**Which biaxial strain in the (001) plane brings the volume per atom of GaAs (zinc blende) to a set value?**

We look for the biaxial strain in the (001) plane that brings the volume per atom of GaAs (zinc blende) to 25.14 Å³, with a tolerance of 0.04 Å³. Each run uses RPBE in GPAW. You can run the calculation only at -1.5, -0.75, 0, +0.75 and +1.5 %.

At 0 %, the first calculation yields 24.68 Å³. So far the result is too low. We know that stretching a crystal usually gives it more volume. This tells us which side to search, and the next run uses +0.75 %, which gives 24.90 Å³.

A straight line through the two latest points meets the target at roughly +1.57 %. At +1.5 %, the nearest setting, the result is 25.11 Å³. That meets the target within the tolerance. The search ends here, after three runs.